Which of these 16 crystals of space group P3m1 comes to a mean nearest-neighbour distance of 2.5843 Å, within 0.0300 Å? Each is calculated in turn with LDA using GPAW. For every candidate, the mean atomic mass is known in advance:

```
candidate,mean atomic mass (u)
ZrNbN2,53.0
AlGa2As3,65.2
Zn3Te2Se,88.4
AlGaSbAs,73.3
ScCuS2,43.2
Cd3TeS2,88.2
Hg2TeSe,151.9
Cd4TeSeS2,90.0
Lu2Au2GeSn,155.9
Mg2SeS,39.9
NbPBr,67.9
LaMn2BiSb,115.9
TaSi3C4,39.2
GaAlSb2,85.1
Hg2SeS,128.1
Al3Ga3Sb5As,81.2
```

Earlier results for crystals of space group P3m1 show that those with a higher mean atomic mass mostly have a larger mean nearest-neighbour distance. This guides the choice among the candidates.

First comes Lu2Au2GeSn, whose mean nearest-neighbour distance is 2.7387 Å. To lower the result, we choose Hg2SeS, whose mean atomic mass of 128.1 u is lower. The calculation gives 2.5603 Å. Its value matches the target of 2.5843 Å within the tolerance, so this is the crystal the search looked for.